Using PBEsol in SIESTA, we look for the pressure at which the lattice parameter c of Li2CN2 (I4/mmm) comes to 8.6692 Å, with a tolerance of 0.0060 Å. Only the settings 0, 3, 6 and 9 GPa are open to us for calculations.

The first run, at 0 GPa, gives 8.6241 Å. I start at one end of the range, and the result falls short. This leaves settings on one side only. With 3 GPa, the value becomes 8.6278 Å. Since the last step brings us closer without reaching the target, we go on to 6 GPa, which gives 8.6511 Å. The last two runs suggest, by a straight line, that the target lies at about 8.3 GPa. We therefore run at 9 GPa, the closest available choice, and get 8.6824 Å. Settings 6 GPa and 9 GPa sit next to each other, and their results enclose 8.6692 Å. Neither one is close enough, so the search ends without a match. The nearest result comes from 9 GPa (8.6824 Å). Interpolating linearly between them gives about 7.7 GPa.